**Search for a target mean nearest-neighbour distance among crystals of three elements**

Calculations with PBEsol in VASP 6.6.1, carried out for one candidate at a time, are used to find which of 12 crystals of three elements has a mean nearest-neighbour distance of 2.608 Å within 0.030 Å.

For each candidate, the mean atomic mass is available in advance:

| candidate | structure | mean atomic mass (u) |
|---|---|---|
| HfTiS4 | R-3m | 59.10 |
| Li3GaO3 | R32 | 19.79 |
| LaVGe4 | F222 | 80.06 |
| BeSiN2 | P3m1 | 16.28 |
| Zr3HfO8 | P-43m | 48.35 |
| GdGa3O6 | C2/m | 46.24 |
| Ta2MnFe | P4/mmm | 118.17 |
| FeCo4Ni3 | P-4m2 | 58.46 |
| Nb7MoN8 | Pmm2 | 53.65 |
| NiW2B2 | Immm | 89.60 |
| In2AsP | Ama2 | 83.88 |
| MgGeP2 | Pna2_1 | 39.72 |

For crystals of three elements, previous results show a larger mean nearest-neighbour distance in most cases where the mean atomic mass is higher. This relation directs the search.

MgGeP2 is taken first and gives 2.369 Å. As the result falls short of the target, the next candidate has a higher mean atomic mass. This is HfTiS4, at 59.10 u, which gives 2.469 Å. A linear estimate from the last two results puts the target near a mean atomic mass of 86.04 u. The nearest remaining candidate is In2AsP, at 83.88 u, which yields 2.567 Å. Following a straight line through the two most recent results leads to a mean atomic mass near 94.25 u. The next candidate is therefore NiW2B2, at 89.60 u, giving 2.086 Å. The calculation for NiW2B2 contradicts the rule of thumb, moving the result away from the target. Other factors besides the mean atomic mass play a role, and the search continues. A result below the target calls for a crystal with a higher mean atomic mass. The next candidate, Ta2MnFe (118.17 u), gives 2.619 Å. With its result inside the tolerance, this crystal is the one sought, and no further candidates are examined.